Reaching a set maximum zone-centre phonon frequency without LO shift in CuScO2 (P6_3/mmc) by changing the biaxial strain in the (10-10) plane

Target: a maximum zone-centre phonon frequency without LO shift of 713 cm⁻¹ for CuScO2 (P6_3/mmc), with a tolerance of 5 cm⁻¹. We vary the biaxial strain in the (10-10) plane and calculate each case with PBEsol in the unnamed plane-wave code. The settings we can actually compute are -2.4, -1.2, 0, +1.2 and +2.4 %, and no others.

Run one, at 0 %: 740 cm⁻¹. Too high, and with a single point the direction is unclear. A second run at +2.4 % gives 689 cm⁻¹.

The linear estimate from the last two runs is about +1.3 %. The nearest setting we can use is +1.2 %: 714 cm⁻¹. That is inside the tolerance. No further runs are needed.